Among 17 crystals of space group I-4m2, the one with an elastic constant C11 of 138 GPa, within 10 GPa, is sought. The elastic constant C11 is calculated for one candidate at a time with SevenNet-l3i5 in SevenNet.

Values of mean nearest-neighbour distance from earlier calculations are given below for all candidates.

| candidate | mean nearest-neighbour distance (Å) |
|---|---|
| VGaSi2O8 | 1.691 |
| TiIrO4 | 1.975 |
| Hf2TiNbN4 | 2.214 |
| AlGa4As4N | 2.356 |
| MgHg2Te2Se | 2.785 |
| Zr2TiSiO8 | 1.801 |
| In3AsP2 | 2.602 |
| TiVO4 | 1.940 |
| Al5In2P7 | 2.417 |
| LaNbSi2O8 | 1.753 |
| MnCoB2 | 1.961 |
| LuTaSi2O8 | 1.724 |
| HfVNiSi2 | 2.451 |
| Al5Sb3As2 | 2.596 |
| Hf2SiSnO8 | 1.856 |
| AlCuAu2 | 2.743 |
| MgCd2Se2S | 2.591 |

In earlier results for crystals of space group I-4m2, the mean nearest-neighbour distance and the elastic constant C11 mostly change in opposite directions. This relation, limited to crystals of space group I-4m2, served as a guide in the search.

1. Starting with TiVO4, a value of 155 GPa is obtained.
2. With the result above the target, TiIrO4 is selected next for its larger mean nearest-neighbour distance of 1.975 Å. This yields 143 GPa.

This is within the tolerance of the target, 138 GPa, and this crystal is therefore identified as the one sought. The search ended after two runs.